Finding the share of O replaced by N that gives BaCuO2 (Cmcm) a target distance to the site's neighbours

We ask at which share of O replaced by N the distance to the site's neighbours of BaCuO2 (Cmcm) reaches 1.8223 Å, within 0.0020 Å. We answer this with PBEsol calculations in VASP 6.6.1. Calculations are available only at 0, 6.25, 12.5 and 25 %.

The initial setting is 0 %. It yields 1.8752 Å. A value that is too high results from the first, extreme setting. Only the settings on one side stay in play. 6.25 % follows and gives 1.8346 Å. The previous step helped but did not reach the target. We extend to 12.5 %, which gives 1.8285 Å. The direction is correct and the distance is not yet sufficient. A run at 25 % returns 1.8226 Å. The search is complete after four runs, as this result lies within the tolerance.